The aim is to determine at which strain along [1-100] under uniaxial stress the volume per atom of Zn2CdS3 (P3m1) reaches 21.403 Å³, within 0.010 Å³. This is addressed with calculations at the r2SCAN level in VASP 6.6.1. Calculations are available only at -3.6, -2.4, -1.2 and 0 %.

Initially, a run is made at -1.2 %. It returns 21.301 Å³.

The value obtained so far is too low. Since stretching a crystal usually gives it more volume, the next setting is 0 %, which gives 21.399 Å³. The value is thus close enough to the target of 21.403 Å³, and the search concludes.